Of 10 crystals that contain aluminium, I want the one whose effective electron mass is 0.38 mₑ, within 0.01 mₑ. Calculations with r2SCAN+D3(BJ) in VASP are done for one candidate at a time. These calculations start from structures relaxed earlier with PBEsol. For each candidate, the table below lists the band gap from earlier calculations.

| candidate | structure | band gap (eV) |
|---|---|---|
| Al6GaN7 | R3m | 3.42 |
| AlN | wurtzite | 4.80 |
| Al2In3SbAs4 | Cm | 0.81 |
| Al5As4P | R3m | 1.73 |
| AlGa4Sb5 | I-4 | 0.77 |
| Al2GaInSe6 | R3 | 0.78 |
| GaAlSb2 | Pmc2_1 | 0.81 |
| Al5GaSb2As4 | P3m1 | 0.56 |
| AlIn4Sb5 | R3m | 0.41 |
| Al2In3As4P | Cm | 1.12 |

Among crystals that contain aluminium, the band gap and the effective electron mass have mostly risen together in earlier results: where the band gap is larger, the effective electron mass is usually larger. The search uses this as a guide.

1. I start with Al5GaSb2As4, which gives 0.11 mₑ.
2. Too low, so I pick Al6GaN7, whose band gap is larger at 3.42 eV. Its result is 0.38 mₑ.

With this, the crystal that meets the target of 0.38 mₑ is found, and the search ends.